We determine, with PBEsol in VASP, the pressure at which Mg3SbP (P3m1) attains a lattice parameter a of 4.306 Å to within 0.006 Å. Calculations are available only at 0, 2, 4 and 6 GPa.

Starting at 0 GPa gives 4.353 Å. With the value too high, the next step follows from physics: pressure usually shortens the lattice parameters. Hence 4 GPa, giving 4.267 Å.

A straight line through the last two runs reaches the target at about 2.2 GPa. The nearest available setting, 2 GPa, gives 4.307 Å. This is within tolerance of the target, and no further runs are needed.